**Setting the lattice parameter a of NbBiO4 (I-4m2) by pressure**

At what pressure does the lattice parameter a of NbBiO4 (I-4m2) come to 4.011 Å, to within 0.004 Å? I looked for it with r2SCAN, run in VASP. Any run would have to use one of 0, 5, 10, 15 and 20 GPa.

I started at 20 GPa. That gives 3.929 Å. The current value is too low. The relevant fact here is that pressure usually shortens the lattice parameters. Following it, the next setting is 15 GPa. That run gives 3.945 Å. A straight line through the last two runs reaches the target at about -5.6 GPa. The nearest available setting is 0 GPa, which gives 4.012 Å. That is within the tolerance, so the search stops here.